## Finding the strain along [110] under uniaxial stress at which Hg2ICl (I4mm) reaches a given volume per atom

We want to find the strain along [110] under uniaxial stress that brings the volume per atom of Hg2ICl (I4mm) to 32.282 Å³, with a tolerance of 0.040 Å³, using r2SCAN+D3(BJ) calculations in VASP. The setting cannot be varied freely here, because results can be obtained at 0, +1, +2 and +3 % and at no other values.

Our first run is made at 0 %, and it gives 31.997 Å³.

So far the value is too low. Since stretching a crystal usually gives it more volume, the next setting should lie on the side that corrects this, and we therefore try +2 %, which gives 32.565 Å³.

From a linear estimate through the last two runs, the target should lie near +1.0 %. The closest setting on offer is +1 %, which gives 32.281 Å³.

That is close enough to 32.282 Å³ to meet the tolerance, and the search is therefore finished.

To close the exercise, the table below summarizes each run in the sequence in which it was made.

| strain (%) | volume per atom (Å³) |
|---|---|
| 0 | 31.997 |
| 2 | 32.565 |
| 1 | 32.281 |